Among 10 crystals that contain caesium, I looked for one with a volume per atom of 52.52 Å³, give or take 1.00 Å³. Each candidate was calculated separately with TPSS in VASP 6.6.1. The table lists the mean atomic mass of each candidate, which was known beforehand:

```
candidate           structure  mean atomic mass (u)
CsAgO                  I4/mmm                 85.59
CsI                 CsCl type                129.91
CsRbAgAsCl6             F-43m                 61.39
CsSrF3                   R-3c                 55.50
CsPbI3       cubic perovskite                144.16
CsRbAgSbCl6             F-43m                 66.07
CsSnI3       cubic perovskite                126.46
Cs2BaV4O12             P4/mmm                 42.05
CsPbF3                    R3c                 79.42
CsAuSe                   Cmcm                136.28
```

Looking at earlier results for crystals that contain caesium, those with a higher mean atomic mass tend to have a larger volume per atom. I used that to pick candidates.

The first calculation is for CsSnI3. It gives 49.98 Å³.

That's below the target. Next is CsAuSe, whose mean atomic mass is higher at 136.28 u, and it gives 39.07 Å³.

CsAuSe went in the opposite direction to what the mean atomic mass suggested, so the mean atomic mass is only a rough guide. Since the result is below the target, I picked a crystal with a higher mean atomic mass, CsPbI3 with 144.16 u, and got 52.44 Å³.

This crystal fits 52.52 Å³, which means the search is over after three runs.